### Hf2Au (I4/mmm) and the biaxial strain in the (001) plane needed for a target density of states near the Fermi level

At which biaxial strain in the (001) plane does the density of states near the Fermi level of Hf2Au (I4/mmm) reach 0.48 states/eV per atom, within 0.01 states/eV per atom? Calculations with PBE in VASP answer this. We can compute the crystal only at 0, +1.5, +3 and +4.5 %.

At 0 %, the calculation returns 0.37 states/eV per atom. No setting lies past the first one, and that first run gives a value that is too low. The search therefore turns to the remaining side and tries +1.5 %, which produces 0.41 states/eV per atom. A linear estimate from the last two results points to about +4.1 %. We run the closest setting, +4.5 %, and get 0.62 states/eV per atom. Fitting a straight line to the last two runs, we expect the target at about +2.5 %. The run at +3 %, the nearest setting, returns 0.48 states/eV per atom. That is within the tolerance, so the search stops here.

Every run mentioned so far appears in the table below, listed in the order it took place.

| strain (%) | DOS within 0.2 eV of the Fermi level (states/eV per atom) |
|---|---|
| 0 | 0.37 |
| 1.5 | 0.41 |
| 4.5 | 0.62 |
| 3 | 0.48 |